For Si3C (R3m), the share of C replaced by B is varied until the lattice parameter c equals 17.6976 Å within 0.0100 Å. Each run is a PET-OMat-S calculation in UPET. Calculations can be carried out for 0, 6.25, 11.11 and 25 % only, and at no other setting.

The search starts at 25 %, which gives 17.9163 Å.

First run at an extreme setting: value too high. Remaining settings are all on one side. Next run: 11.11 %, result 17.7472 Å.

From a straight line through the two latest results, the target falls at roughly 7.0 %. The closest available setting is 6.25 %. It yields 17.6965 Å.

The target of 17.6976 Å is met within tolerance, and the search stops here.